Calculations with PBE, run in VASP 6.6.1, can tell us at which pressure the lattice parameter b of YTaO4 (P2/c) comes to 5.54 Å, within a tolerance of 0.01 Å. The calculations can only be carried out at a fixed set of settings, namely 0, 5, 10 and 15 GPa.

The first run, at 5 GPa, gives 5.42 Å.

It is known that pressure usually shortens the lattice parameters. Because the result obtained so far is too low, the next run uses 0 GPa, and it yields 5.54 Å.

That result lies within the tolerance, and the search ends here, after two runs.